The question is which of 8 films with (001) faces has a minimum direct gap of 0.5 eV, to within 0.1 eV. We answer it with HSE06 calculations in the unnamed code, one candidate at a time. Earlier calculations report the mean nearest-neighbour distance of all candidates, and the table below summarises these values.

```
candidate	crystal structure	film	mean nearest-neighbour distance (Å)
LaAs2(001)	P2_1/c	5.1 Å	2.6564
Ag2SO3(001)	P2_1/c	4.7 Å	1.7350
Sr2NF(001)	Fd-3m	13.2 Å	2.5578
Ca2PN3(001)	Cmce	11.2 Å	1.8763
GaBiO3(001)	Pcca	9.9 Å	1.8864
ZnMoO4(001)	P2/c	9.7 Å	1.7843
LaBiO4(001)	C2/c	8.3 Å	2.1091
Ag2SeO4(001)	Fddd	12.5 Å	1.8507
```

Among films with (001) faces, a larger mean nearest-neighbour distance mostly goes with a smaller minimum direct gap in earlier results. We use this trend to choose the next candidate.

The search begins with Ag2SO3(001), which yields 4.3 eV. To bring the value down, we select LaAs2(001), whose mean nearest-neighbour distance of 2.6564 Å is larger, and obtain 0.5 eV. This crystal is the one sought, and the search ends.